Which strain along [001] under uniaxial stress gives Cu3Au (Cu3Au type) a density of 12.48 g/cm³, to within 0.01 g/cm³? Runs with PBEsol in VASP settle the question. You can run the calculation only at 0, +1, +2 and +3 %.

Run one uses 0 % and returns 12.57 g/cm³. So far the result is too high. We know that stretching a crystal usually lowers its density. This tells us which side to search, and the next run uses +2 %, which gives 12.51 g/cm³. From a linear estimate, the target lies at about +3.0 %. You run the nearest setting, +3 %, which gives 12.48 g/cm³. The value is within the tolerance, and the search ends after three runs.

For reference, the table below repeats each run from this section in the order in which it was performed.

```
strain (%)  density (g/cm³)
0                     12.57
2                     12.51
3                     12.48
```